Which biaxial strain in the (001) plane gives Ta3NbO10 (Pm) the wanted mean nearest-neighbour distance

The aim is the biaxial strain in the (001) plane at which the mean nearest-neighbour distance of Ta3NbO10 (Pm) comes to 1.896 Å, within 0.001 Å. The runs use PBEsol in VASP 6.6.1. No setting other than -1, 0, +1 and +2 % can be run.

Starting at 0 %, the value is 1.904 Å.

One run cannot show the direction for a value above the target. A run at -1 % is added and gives 1.912 Å.

A straight line through the last two runs reaches the target at about +1.0 %. The nearest available setting, +1 %, gives 1.896 Å.

This is within the tolerance, so the search ends.